We look for the pressure that brings the lattice parameter b of ZrTi2Pb3O9 (Cmmm) to 17.007 Å, within 0.010 Å, using r2SCAN calculations in the unnamed code. We can compute the crystal only at 0, 2, 4, 6 and 8 GPa.

We start at 6 GPa and obtain 16.818 Å. So far the result is too low, and physics points the way: pressure usually shortens the lattice parameters. The search therefore tries 2 GPa and obtains 16.942 Å.

Fitting a straight line to the last two runs, we expect the target at about -0.1 GPa. The run at 0 GPa, the nearest setting, returns 17.011 Å. This one is within the tolerance, and the search finishes.